The question is which of 11 crystals of the CdI2 type has a minimum optical phonon frequency of 67 cm⁻¹, within 3 cm⁻¹. The minimum optical phonon frequency is calculated with r2SCAN+D3(BJ) in GPAW, one candidate at a time.

For each candidate, the mean nearest-neighbour distance is known from earlier calculations and appears in the following table.

```json
[
  {"candidate": "SnSe2", "mean nearest-neighbour distance (Å)": 2.71},
  {"candidate": "MgCl2", "mean nearest-neighbour distance (Å)": 2.50},
  {"candidate": "ZrS2", "mean nearest-neighbour distance (Å)": 2.56},
  {"candidate": "PtSe2", "mean nearest-neighbour distance (Å)": 2.51},
  {"candidate": "SnTe2", "mean nearest-neighbour distance (Å)": 3.01},
  {"candidate": "PtTe2", "mean nearest-neighbour distance (Å)": 2.70},
  {"candidate": "SnS2", "mean nearest-neighbour distance (Å)": 2.57},
  {"candidate": "MgI2", "mean nearest-neighbour distance (Å)": 2.92},
  {"candidate": "HfTe2", "mean nearest-neighbour distance (Å)": 2.88},
  {"candidate": "ZrSe2", "mean nearest-neighbour distance (Å)": 2.69},
  {"candidate": "ZrTe2", "mean nearest-neighbour distance (Å)": 2.90}
]
```

Earlier results for crystals of the CdI2 type show that those with a larger mean nearest-neighbour distance mostly have a lower minimum optical phonon frequency, and this guides the choice of candidates.

1. For ZrS2, the first candidate, the result is 163 cm⁻¹.
2. A value that is too high calls for a larger mean nearest-neighbour distance, so MgI2, whose mean nearest-neighbour distance is 2.92 Å, is calculated next, giving 67 cm⁻¹.

With this result the crystal sought is found, and no further candidates are examined.